**Crystals of space group Pmm2 that contain sulfur screened for a target formation energy**

One candidate at a time, LDA calculations in CP2K are used to find which of 11 crystals of space group Pmm2 that contain sulfur reaches a formation energy of −0.32 eV/atom, to within 0.02 eV/atom. Values of mean nearest-neighbour distance for the candidates are known from earlier calculations and are given in the following table.

```
candidate     mean nearest-neighbour distance (Å)
MgPbSeS                                    2.5773
HgPb3Te3S                                  2.8304
Hg4SeS3                                    2.5371
Mg2Cd2Te2SeS                               2.5915
ZnCdSeS                                    2.4006
CdHgTeS                                    2.6074
ZnHgSeS                                    2.4015
Cr4S3Br4O                                  2.3063
MgMnSeS                                    2.4232
Cr4S3I4O                                   2.3782
ZnHgTeS                                    2.4663
```

Earlier results for crystals of space group Pmm2 that contain sulfur show that those with a larger mean nearest-neighbour distance mostly have a higher formation energy. This trend, which holds for crystals of space group Pmm2 that contain sulfur, was used to guide the choice.

The search begins with MgPbSeS, which gives −0.72 eV/atom. Since the result is too low, HgPb3Te3S follows, its mean nearest-neighbour distance being larger at 2.8304 Å. It gives −0.31 eV/atom. This matches the target within the tolerance, and the search ends with this crystal.